### Matching a target effective electron mass within a set of crystals of space group R-3

Among 10 crystals of space group R-3, one with an effective electron mass of 0.131 mₑ, within 0.030 mₑ, was searched for by calculating candidates one by one with r2SCAN+D3(BJ) in VASP.

As a starting point, the following table gives the band gap of each candidate from earlier calculations.

| candidate | band gap (eV) |
|---|---|
| InGeTe3 | 0.87 |
| ScSiSe3 | 1.48 |
| AgBiP2Se6 | 1.67 |
| AsI3 | 2.36 |
| Si2H2O3 | 6.89 |
| BiI3 | 2.75 |
| CrGeTe3 | 0.54 |
| PI3 | 2.15 |
| SiSbTe3 | 0.74 |
| Ge2H2O3 | 4.89 |

In earlier results for crystals of space group R-3, those with a larger band gap were mostly found to have a larger effective electron mass, and the candidates were selected accordingly.

The first candidate, Ge2H2O3, gives an effective electron mass of 0.871 mₑ.

Being too high, the value calls for a smaller band gap. For InGeTe3, with 0.87 eV, the result is 0.105 mₑ.

No other candidates were needed, because this crystal meets the target of 0.131 mₑ within the tolerance.